Selecting from films that contain gallium by target minimum direct gap

Target: a minimum direct gap of 1.59 eV, within 0.05 eV, among 12 films that contain gallium. Each candidate is calculated in turn using LDA in VASP 6.6.1. For each candidate, the mean nearest-neighbour distance from earlier calculations is as follows.

| candidate | crystal structure | film | mean nearest-neighbour distance (Å) |
|---|---|---|---|
| Sc3Ga2N5(100) | C2/m | 13.9 Å | 2.057 |
| GaAlN2(11-20) | P3m1 | 4.7 Å | 1.833 |
| LiGaO2(11-20) | R-3m | 7.2 Å | 1.911 |
| GaInTe2(11-20) | R-3m | 4.2 Å | 2.764 |
| GaIn2P3(100) | Imm2 | 8.0 Å | 2.387 |
| Ga2InSbAs2(11-20) | P3m1 | 4.2 Å | 2.453 |
| GaInO3(0001) | R-3 | 14.0 Å | 1.969 |
| AlGaInAs3(11-20) | – | 8 Å, As at the surface | 2.451 |
| Ga3SbAsP(11-20) | P3m1 | 4.0 Å | 2.368 |
| Ga4SbAsP2(11-20) | – | 8 Å, As at the surface | 2.387 |
| Ga2In2As3P(11-20) | R3m | 10.2 Å | 2.440 |
| GaInAsN(11-20) | R3m | 7.1 Å | 2.132 |

The choice is guided by earlier results for films that contain gallium: where the mean nearest-neighbour distance is larger, the minimum direct gap is mostly smaller.

The first candidate is Ga2In2As3P(11-20), with a minimum direct gap of 0.91 eV.

Too low, so the search moves to a smaller mean nearest-neighbour distance and takes GaInAsN(11-20), with 2.132 Å. The result is 0.49 eV.

GaInAsN(11-20) runs against the expected trend and moves away from the target. Other factors besides the mean nearest-neighbour distance play a part. The search continues. As the value is below the target, GaAlN2(11-20) is chosen next for its smaller mean nearest-neighbour distance of 1.833 Å. It yields 1.61 eV.

Close enough to 1.59 eV, so this crystal is the one looked for.